Which of 15 films with (0001) faces has a surface energy of 0.75 J/m², within 0.10 J/m²? I calculate the surface energy candidate by candidate with r2SCAN in VASP.

Earlier calculations give the following mean nearest-neighbour distance for the candidates.

```
candidate      crystal structure    film  mean nearest-neighbour distance (Å)
B(0001)                     R-3m   4.2 Å                               1.7039
MgSiO3(0001)                 R-3  18.3 Å                               1.8068
Ge3N4(0001)               P6_3/m   7.7 Å                               1.7937
Mg2PtSn(0001)           P6_3/mmc   8.4 Å                               2.7118
LuOF(0001)                  R-3m  18.6 Å                               2.2647
Al(0001)                P6_3/mmc  11.8 Å                               2.8081
Si3N4(0001)               P6_3/m   4.4 Å                               1.6608
V3S4(0001)                P6_3/m   8.0 Å                               2.2701
Cu3Sn(0001)             P6_3/mmc   4.2 Å                               2.5868
Sn3N4(0001)               P6_3/m   3.4 Å                               2.0131
La(0001)                     hcp  11.9 Å                               3.5907
LuAl3(0001)             P6_3/mmc   9.2 Å                               2.8212
Ti3N2(0001)                 R-3c   7.2 Å                               1.9825
ZnSnO3(0001)                 R-3  14.0 Å                               1.9970
NbMo3(0001)                 R-3m   3.7 Å                               2.4606
```

I guide the choice by a trend seen in earlier results for films with (0001) faces: those with a larger mean nearest-neighbour distance mostly have a lower surface energy. I start with V3S4(0001). Its surface energy comes out as 1.01 J/m². Since the result exceeds the target, I choose NbMo3(0001), with a larger mean nearest-neighbour distance of 2.4606 Å. It yields 2.97 J/m². With NbMo3(0001), the value moved away from the target. This shows that the mean nearest-neighbour distance is not the only thing that counts. I continue. Since the result exceeds the target, I choose La(0001), with a larger mean nearest-neighbour distance of 3.5907 Å. It yields 0.74 J/m². With this crystal the target is met, and I end the search after three runs.